At which share of Sb replaced by As does the shear modulus of BaMg2Sb2 (P-3m1) come to 32.69 GPa, within 0.40 GPa? Calculations with PET-OMAD-S, run in UPET, are used to answer this. No settings other than 0, 25, 50, 75 and 100 % are available for runs.

At 50 %, the first result is 27.48 GPa.
This is too low. With one run, the direction is not yet known, so a second run is made at 75 %, giving 29.44 GPa.
Progress was made in the right direction, but more is needed. A run at 100 % gives 32.51 GPa.
The target is reached within the tolerance, and the search is stopped.